There are 10 crystals of space group P3m1 to choose from, and the goal is a maximum zone-centre phonon frequency without LO shift of 653.5 cm⁻¹ within 20.0 cm⁻¹. Candidates are calculated in turn with PET-OMat-S in UPET 0.3.1.

Here is the mean nearest-neighbour distance of each candidate, taken from earlier calculations:

| candidate | mean nearest-neighbour distance (Å) |
|---|---|
| Co7Ir3 | 2.509 |
| TaNbCrN3 | 2.130 |
| ScAlSb2 | 2.738 |
| NbBC2 | 1.839 |
| Al3SbP2 | 2.429 |
| TiCoN2 | 1.916 |
| EuGeN2 | 2.017 |
| YAl2N3 | 1.962 |
| HfTaCN | 2.270 |
| FeCo8Ni | 2.464 |

The choice follows a trend seen in earlier results for crystals of space group P3m1: those with a larger mean nearest-neighbour distance mostly have a lower maximum zone-centre phonon frequency without LO shift. I started with FeCo8Ni and got a maximum zone-centre phonon frequency without LO shift of 275.9 cm⁻¹. To bring the value up, the next candidate has a smaller mean nearest-neighbour distance: TiCoN2 (1.916 Å). The result is 632.7 cm⁻¹. Drawing a straight line through the last two results gives a mean nearest-neighbour distance of roughly 1.884 Å. The closest remaining match is NbBC2 at 1.839 Å, with a result of 726.2 cm⁻¹. The closest we got was 632.7 cm⁻¹ for TiCoN2. Based on the computed values and the rule the search followed, the mean nearest-neighbour distance we are looking for should lie between 1.839 Å and 1.916 Å. There is no untried candidate in that range, so the search stops here.